Here we have 11 films that contain tungsten, and we look for one with a density of states near the Fermi level of 0.866 states/eV per atom, within 0.020 states/eV per atom. The density of states near the Fermi level is calculated for one candidate at a time with PBEsol in VASP. The table below lists the mean nearest-neighbour distance for each candidate, taken from earlier calculations.

| candidate | crystal structure | film | mean nearest-neighbour distance (Å) |
|---|---|---|---|
| WMoSi2As2(100) | – | 8 Å, As at the surface | 2.609 |
| WMoB4(11-20) | R3m | 7.5 Å | 1.895 |
| CuPt2W(110) | P4/mmm | 7.8 Å | 2.645 |
| TiW3(100) | C2/m | 13.4 Å | 2.675 |
| TiRu2W(110) | P4/mmm | 6.3 Å | 2.596 |
| Ta3W2N5(11-20) | – | 7 Å, W at the surface | 2.123 |
| WMo(010) | Cmme | 8.9 Å | 2.658 |
| WMoSi4(100) | C2/m | 12.1 Å | 2.561 |
| WMoN(100) | I-4m2 | 8.5 Å | 2.071 |
| NiPtW(010) | Imm2 | 5.6 Å | 2.568 |
| VWSi4(0001) | – | 8 Å, W at the surface | 2.469 |

To choose well, we use what earlier results show for films that contain tungsten, namely that a larger mean nearest-neighbour distance mostly comes with a higher density of states near the Fermi level.

Our first candidate, VWSi4(0001), gives 0.565 states/eV per atom.

The value is below the target. We move to a larger mean nearest-neighbour distance and pick WMo(010), with 2.658 Å, which gives 0.808 states/eV per atom.

To bring the value up, we go to a crystal with a larger mean nearest-neighbour distance: TiW3(100), at 2.675 Å. This gives 0.868 states/eV per atom.

This crystal matches the target of 0.866 states/eV per atom, so we are done after three runs.